I looked for the strain along a shortest lattice vector under uniaxial stress that gives GeSnSe2S2 (single layer) a minimum direct gap of 0.319 eV, allowing 0.005 eV either way. The calculations use PBEsol in ABINIT. The available runs cover -1, 0, +1 and +2 % and nothing in between.

My first calculation is at 0 %. It gives 0.358 eV. The value is too high. With a single run I cannot tell the direction, so I make a second run at +1 %, which gives 0.395 eV. By a linear estimate from the last two runs, the target lies near -1.1 %. I run the closest available setting, -1 %, and get 0.322 eV. This lies close enough to the target of 0.319 eV, and I stopped after three runs.